# Electronic permittivity of Ba2CaMoO6 (Fm-3m) as a function of biaxial strain in the (001) plane

The aim is to establish the biaxial strain in the (001) plane for which the electronic permittivity of Ba2CaMoO6 (Fm-3m) lies within 0.005 of 4.830. To this end, runs at several settings were made with PBE in VASP. It should be understood that results can be obtained solely at -3, -1.5, 0, +1.5 and +3 %.

The search begins at 0 %, where the value obtained is 4.784. This is too low. Since a single run does not show in which direction to proceed, a second run is made at +3 %. It gives 4.739. According to a straight line through the last two points, the target lies at about -3.1 %. Of the available settings, -3 % is nearest. It yields 4.831. This result agrees with the target of 4.830 within the tolerance, and the search ends after three runs.